**Setting the change in volume per atom of ZrHfTi2Si8 (Cm) by variation of pressure**

Target: change in volume per atom of ZrHfTi2Si8 (Cm) equal to -1.61 %, within 0.20 %. The pressure needed is found from PET-MAD-S 1.6 calculations in UPET. Calculations can be carried out at 2, 4, 6 and 8 GPa and at no other settings.

The first run is made at 8 GPa. Result: -5.52 %.
With the first value too low and the first setting already at the edge of the range, all remaining candidates lie on one side. The run at 6 GPa followed, giving -4.28 %.
A straight line through the last two runs reaches the target at about 1.7 GPa. The nearest available setting, 2 GPa, gives -1.53 %.
This falls within the tolerance, so no further settings were tried.